For AlCo (CsCl type), the strain along [001] under uniaxial stress is varied until the transverse strain is within 0.06 % of −0.60 %. The runs use optB86b-vdW in VASP. Results can be obtained for -2, -1, +1 and +2 %, and for no setting in between or beyond.

A first run at −2 % yields 0.58 %. The last result is too high. Given that a crystal that is stretched in one direction usually shrinks across it, the search moves to −1 %. This setting yields 0.29 %.

A linear estimate based on the last two runs gives roughly +2.1 %. The next run uses +2 %, nearest to that, and yields −0.62 %. This meets the target within the tolerance. The search ends after three runs.